Goal: find the biaxial strain in the (0001) plane that brings the volume per atom of LaAuGe (P6_3mc) to 24.1 Å³ within 0.1 Å³, using r2SCAN+SOC calculations in the unnamed plane-wave code. I can run the calculation at -1.5, -0.75, 0, +0.75 and +1.5 % and at no other setting.

A first calculation at 0 % yields 23.8 Å³.

Status: the value is too low. From physics, stretching a crystal usually gives it more volume. I therefore ran +1.5 % next, which returned 24.1 Å³.

The result is within tolerance of the target, so no further runs are needed. Total: two runs.